On the biaxial strain in the (110) plane required for a target density in ScN (rock salt)

For ScN (rock salt), the biaxial strain in the (110) plane is sought at which the density comes to 4.253 g/cm³, with a tolerance of 0.008 g/cm³. Each run uses HSE06 as implemented in VASP 6.6.1. The available runs are restricted to the settings -0.75, 0, +0.75 and +1.5 %.

The search starts at 0 %, where the result is 4.304 g/cm³. As the current value is too high and stretching a crystal usually lowers its density, the search moves to +1.5 %. The result there is 4.204 g/cm³. A linear estimate from the last two runs places the target near +0.76 %. The closest setting available, +0.75 %, yields 4.254 g/cm³. With this result the target of 4.253 g/cm³ is met within the tolerance, and the search ends.